Sought is a crystal among 11 crystals of space group P-3m1 whose band gap lies within 0.20 eV of 1.61 eV. Calculations use HSE06 in VASP 6.6.1, one candidate after another. All structures come from an earlier relaxation with PBEsol, a different method.

For all candidates, the mean atomic mass is given below:

| candidate | mean atomic mass (u) |
|---|---|
| LiTiS2 | 29.73 |
| Cd3TeSe2 | 103.80 |
| ScAl2GaO6 | 26.46 |
| Rb4ZrPtBr12 | 88.17 |
| Zr2HfO6 | 50.77 |
| Ca2NiPtO6 | 42.99 |
| Rb2ZrF6 | 41.79 |
| CaMg2Sb2 | 66.44 |
| BaCaLi2Bi2 | 101.54 |
| K3Cr2CuO8 | 29.49 |
| Mg2GeO4 | 26.46 |

Among crystals of space group P-3m1, a higher mean atomic mass has mostly gone with a smaller band gap in earlier results, so the search uses this as a guide.

Starting with Cd3TeSe2, the result is 0.00 eV.

Below the target: a lower mean atomic mass is needed, and Rb4ZrPtBr12, at 88.17 u, gives 2.48 eV.

A straight line through the last two results puts the target at a mean atomic mass of about 93.65 u. Of the crystals left, BaCaLi2Bi2 comes nearest (101.54 u) and gives 0.62 eV.

Based on the results so far and the search rule, the mean atomic mass of the wanted crystal should lie between 88.17 u and 101.54 u. None of the untried candidates has a value there, so the search stops without a result. The closest value, 2.48 eV, belongs to Rb4ZrPtBr12.